Calculations with PBEsol in VASP were used to find the thickness of a film with (110) faces that brings the mean nearest-neighbour distance of NaBr (rock salt) to 2.9087 Å within 0.0060 Å. Within this data set, the setting takes the values 4.2, 8.4, 12.5 and 16.7 Å only.

The initial calculation at 4.2 Å yields 2.7915 Å. An end setting was used first and its value is too low. Only one side is left to search, and 12.5 Å comes next, with 2.8955 Å. The value approached the target but did not reach it. The next run, at 16.7 Å, yields 2.9115 Å. The deviation from the target of 2.9087 Å is within the tolerance, and the search ends after three runs.